The search is for one of 12 crystals that contain magnesium with a minimum direct gap of 2.655 eV, give or take 0.100 eV. Each candidate is calculated in turn with GLLB-SC in GPAW 26.7.0. These calculations start from structures that had already been relaxed with another method, PBE. Here is the known mean atomic mass for each candidate:

```
candidate	structure	mean atomic mass (u)
Ba2MgB6O12	R-3	26.5
Mg3ZnO4	P4/mmm	25.3
MgGeP2	I-42d	39.7
MgZnO2	P4/mmm	30.4
MgGeN2	P3m1	31.2
Mg6ZnSnSe8	C2/m	60.1
Mg3ZnO4	P3m1	25.3
MgSiP2	Pna2_1	28.6
Mg3Al2N4	C2/c	20.3
MgZnO2	I-42d	30.4
NaMgAs	P4/nmm	40.7
MgSiP2	I-42d	28.6
```

For crystals that contain magnesium, earlier results show that mean atomic mass and minimum direct gap tend to move in opposite directions: a higher mean atomic mass mostly means a smaller minimum direct gap. We use this to pick the next candidate.

1. The first candidate is Mg3Al2N4, with a minimum direct gap of 4.775 eV.
2. The value lies above the target. A crystal with a higher mean atomic mass should help, so MgZnO2 (P4/mmm) (30.4 u) is next, giving 4.077 eV.
3. The result is above the target, so we turn to a crystal with a higher mean atomic mass, namely NaMgAs (40.7 u), which gives 2.610 eV.

With this result, the search is over: this is the crystal we wanted, found after three runs.